Adjustment of share of As replaced by Sb to a target lattice parameter a in BaPd2AsP (Cmm2)

The question is at which share of As replaced by Sb the lattice parameter a of BaPd2AsP (Cmm2) reaches 6.072 Å, within 0.003 Å. It is answered by calculations with PET-OMAD-S in UPET. At settings other than 0, 33.3, 66.7 and 100 %, no runs could be done.

The search begins at 100 %, where the result is 6.104 Å. Since the search began at an end of the range and the result there is too high, only one side of the range is left to examine. The calculation at 33.3 % gives 6.073 Å. This lies within the tolerance, and the search ends after two runs.